**Setting the volume per atom of Ca3HfTiO7 (I4mm) through the choice of pressure**

For Ca3HfTiO7 (I4mm), which pressure brings the volume per atom to 12.69 Å³, within 0.06 Å³? Each trial is a SevenNet-l3i5 calculation in SevenNet 0.13.0. The available settings are 0, 4, 8, 12 and 16 GPa. There are no runs at any other setting.

The first calculation, at 0 GPa, yields 13.31 Å³. We know that pressure lowers the volume per atom. With the current value too high, that points to 4 GPa, and the run there gives 12.97 Å³. A straight line through the last two runs reaches the target at about 7.3 GPa. The nearest available setting is 8 GPa, which gives 12.67 Å³. This lies within the tolerance of the target, and the search is done.